## Screening films that contain yttrium for a chosen band gap

Here the question was which of 15 films that contain yttrium reaches a band gap of 4.013 eV, to within 0.200 eV. The candidates were done one after another with PBE in the unnamed code.

Here is the mean nearest-neighbour distance of each candidate, taken from earlier calculations:

```
candidate         crystal structure                    film  mean nearest-neighbour distance (Å)
Y3In2N5(11-20)                 R-3m                   6.9 Å                                 2.22
YPb3(111)                Cu3Au type                  17.0 Å                                 3.32
YAlO3(11-20)                   R-3c                  10.6 Å                                 1.95
RbKY2F8(11-20)                    –  8 Å, Rb at the surface                                 2.27
Y2Ni2BiSb(11-20)                R3m                   4.5 Å                                 2.56
YCu(110)                  CsCl type                  12.1 Å                                 2.91
YTaO4(010)                     P2/c                  11.1 Å                                 1.97
Y2Sc3N5(110)                 I4/mmm                   7.1 Å                                 2.24
NaY2ScS4(010)                  C2/m                   9.7 Å                                 2.63
YInB2N4(010)                     Cm                   7.2 Å                                 1.66
LuYSe2F2(11-20)                R-3m                   4.0 Å                                 2.43
Y2O3(0001)                     R-3c                   7.6 Å                                 2.16
YNbBe2Si2(11-20)              P-3m1                   5.6 Å                                 2.40
LaY4N5(11-20)                  R-3m                   3.5 Å                                 2.17
Ba2YNbO6(110)                 Fm-3m                   9.0 Å                                 2.16
```

Among films that contain yttrium, a larger mean nearest-neighbour distance has mostly gone with a smaller band gap in earlier results. I used that to guide the choice.

Starting with LaY4N5(11-20), the calculated band gap is 0.827 eV. This is less than the target, which points toward a smaller mean nearest-neighbour distance. YAlO3(11-20), with 1.95 Å, gives 4.006 eV. This is close enough to the target of 4.013 eV, so the search ends here, after two runs.